# Search for the biaxial strain in the (0001) plane that gives WMoSe4 (P-6m2) a target effective hole mass

At which biaxial strain in the (0001) plane does the effective hole mass of WMoSe4 (P-6m2) come to 0.957 mₑ, within 0.010 mₑ? Calculations with PBE+D3(BJ), run in GPAW, are used to answer this. Runs can be performed at the following settings only: -1.2, 0, +1.2 and +2.4 %.

At 0 %, the first result is 0.877 mₑ. Too low. Since one run does not show which way to go, +1.2 % is tried next and gives 0.808 mₑ.

A straight line through the last two runs reaches the target at about -1.4 %. The nearest available setting, -1.2 %, gives 0.964 mₑ. This is within the tolerance of the target, and the search ends.